Which pressure brings the density of LaCuO2 (R-3m) to 5.7 g/cm³, within 0.1 g/cm³, was established by successive CHGNet 0.3.0 calculations with the chgnet package. Calculations are available only at 0, 4, 8 and 16 GPa, so the search is confined to these settings.

Starting at 0 GPa, the calculation gives 5.3 g/cm³. Because pressure raises the density, a result that is too low points to the side of the range where 4 GPa lies, and the run at that setting gave 5.5 g/cm³. From the last two runs, a linear estimate puts the target at roughly 8.0 GPa. The closest setting that can be used is 8 GPa, where the value is 5.7 g/cm³. That result falls within the tolerance, which brought the search to an end.